**Screening crystals that contain magnesium for a target value of formation energy**

This section follows a search among 10 crystals that contain magnesium for a formation energy of -0.3461 eV/atom, within 0.0700 eV/atom, in which the candidates are calculated one at a time with PBE in SIESTA. For each of the candidates, the volume per atom has been determined in previous calculations. The values are as follows.

| candidate | volume per atom (Å³) |
|---|---|
| Mg3ZnO4 (R-3m) | 9.88 |
| MgHg3O4 (P3m1) | 16.67 |
| CaMgH4 (P4/mmm) | 11.00 |
| MgMnS2 (Cm) | 18.21 |
| Mg3SiGe2N6 (P31m) | 12.14 |
| Mg2ZnAu3 (R-3m) | 18.77 |
| Sr2MgBiO6 (Fm-3m) | 14.41 |
| Mg4GeSn (P4/mmm) | 24.42 |
| MgGa2O4 (R3m) | 10.85 |
| MgCd4Te5 (Imm2) | 36.12 |

The candidates are chosen with a rule drawn from earlier results for crystals that contain magnesium, in which those with a larger volume per atom have mostly shown a higher formation energy. The first candidate is Mg3SiGe2N6, whose formation energy comes out as -0.6458 eV/atom. As the last result is too low, we move to Sr2MgBiO6, whose volume per atom is larger at 14.41 Å³, and obtain -1.9626 eV/atom. That Sr2MgBiO6 moves the result away from the target runs against the rule of thumb and indicates that more than the volume per atom is involved. The search continues from here. Since the result falls short of the target, we turn to a larger volume per atom and take Mg4GeSn, with 24.42 Å³, which gives -0.1964 eV/atom. Since the result exceeds the target, we turn to a smaller volume per atom and take Mg2ZnAu3, with 18.77 Å³, which gives -0.3638 eV/atom. The value lies within the tolerance, so this is the crystal the search was meant to find.